I want the band gap of MgZn4S5 (R3m) to come to 3.823 eV, within 0.040 eV, and I search for the biaxial strain in the (0001) plane that achieves this with PBE0 calculations in the unnamed plane-wave code. Before these calculations, I relaxed the crystal structures with a different method, PBE. For this exercise, runs are possible at -1.5, 0, +1.5 and +3 % only.

Starting at +3 %, I obtain 3.711 eV. Because the first setting was already the last one available in its direction, a value that is too low leaves me with one side to search. I pick 0 % and obtain 4.031 eV. By a straight line through the two most recent points, the target lies at about +1.9 %. At +1.5 %, the closest setting I can use, I get 3.891 eV. I have to stop without a setting that fits. +1.5 % and +3 % sit next to each other and bracket 3.823 eV, but each result is outside the tolerance. Of the two, +1.5 % comes closest at 3.891 eV. On a straight line between them, the target would be met at about +2.1 %.